The aim here is to find the thickness of a hydrogen-capped film with (110) faces at which the ionisation energy of Sn (diamond) equals 4.588 eV to within 0.020 eV. The calculations use r2SCAN as implemented in the unnamed code. Calculations are available only at 4.7, 7.1, 9.5 and 11.8 Å.

At 9.5 Å, the starting point, the value is 4.656 eV. The result lies above the target. To find out which way to move, a second run is made at 4.7 Å, giving 5.032 eV. This moved away from the target. The search therefore turns to the other side, at 11.8 Å, which gives 4.596 eV. The result is close enough to 4.588 eV to lie within the tolerance, so the search stops here.